For Ga2TeS2 (I4_1md), the question was at which biaxial strain in the (110) plane its maximum zone-centre phonon frequency without LO shift would equal 371.3 cm⁻¹, to within 0.7 cm⁻¹. Runs with PBEsol in the unnamed code were made to answer it. The calculations were restricted to the settings -0.75, 0, +0.75 and +1.5 %, and no other values were accessible.

The first run, at +0.75 %, gave 373.2 cm⁻¹. The value lay above the target, but one run did not indicate the direction of change. A second run at 0 % gave 376.5 cm⁻¹. A linear estimate from the last two runs put the target at about +1.18 %, so the next run was made at the nearest available setting, +1.5 %. It gave 369.9 cm⁻¹. The target of 371.3 cm⁻¹ lay between the results for +0.75 % and +1.5 %, which were neighbouring settings, but neither result was within the tolerance. The closer of the two was +1.5 %, with 369.9 cm⁻¹. A straight line between the two results reached the target at about +1.18 %.